**Finding the biaxial strain in the (001) plane that gives SiGeO4 (Cmmm) a chosen volume per atom**

At what biaxial strain in the (001) plane does the volume per atom of SiGeO4 (Cmmm) reach 9.3 Å³, within 0.1 Å³? Calculations with PBE in CP2K answer this. Only -3, -1.5, 0, +1.5 and +3 % are open to calculation.

The first setting tried is 0 %. It yields 8.9 Å³.

The result is too low, and stretching a crystal usually gives it more volume. So +1.5 % is the next setting. It yields 9.1 Å³.

By a linear estimate, the target lies at about +3.0 %. The closest available setting is +3 %, and it gives 9.3 Å³.

This meets the target, 9.3 Å³, within the tolerance. The search took three runs.

The table lists all runs in the order they were made.

```
strain (%)  volume per atom (Å³)
0                            8.9
1.5                          9.1
3                            9.3
```